Our aim was to tune the share of Ga replaced by Al until the Poisson's ratio of GaSb (zinc blende) came within 0.001 of 0.248. All runs were done in UPET with PET-OMAD-S. The calculations could be done at 0, 25, 50, 75 and 100 % only.

We started at 0 % and got 0.270. The value from the first run, at the extreme setting, was too high. With only one direction left to go, we moved on to 25 %. This run gave 0.265.

We moved in the right direction, just not far enough. Going on to 50 % gives 0.256. A straight line through the last two runs reaches the target at about 72 %. The nearest setting we can use is 75 %, and it gives 0.248. That lies within the tolerance of the target, so no more runs are needed.